The goal is to find the strain along [0001] under uniaxial stress that gives PbTe (NiAs type) a volume per atom of 35.231 Å³, within 0.020 Å³. Calculations with HSE06 in VASP 6.6.1 are used for this. We were limited to runs at -2, -1, 0, +1 and +2 %.

I started at 0 %. This gives 35.146 Å³.

So far the result is too low. Since stretching a crystal usually gives it more volume, the next setting should be +1 %. The run with +1 % gives 35.228 Å³. This is within the tolerance. The search is complete.